Identifying a crystal with a chosen elastic constant C13 among crystals of space group P-6m2 that contain arsenic

Which of 12 crystals of space group P-6m2 that contain arsenic has an elastic constant C13 of 151.6 GPa, within 6.0 GPa? We calculate the elastic constant C13 one candidate at a time with PET-OMAD-S in UPET 0.3.1. For each candidate, the formation energy is known from earlier calculations and is listed below.

```
candidate,formation energy (eV/atom)
K2Be2AsP,-0.405
Mo2AsP,-0.529
Pd2BiAs,-0.261
BaLiAs,-0.951
KSn2AsBr2,-0.768
BaAgAs,-0.749
GaIr2As,-0.169
TaNb5As6,-0.716
LaSb2As3,-0.344
Mo2SbAs,-0.055
CuSn4As3,0.139
BaNaAs,-0.718
```

Among crystals of space group P-6m2 that contain arsenic, previous calculations indicate that those with a higher formation energy tend to have a higher elastic constant C13. The search uses this trend. The first candidate is Pd2BiAs, with an elastic constant C13 of 110.1 GPa. Since the value lies below the target, we choose Mo2SbAs, a crystal with a higher formation energy (-0.055 eV/atom). It returns 153.0 GPa. This crystal meets the target of 151.6 GPa within the tolerance, so the search stops here.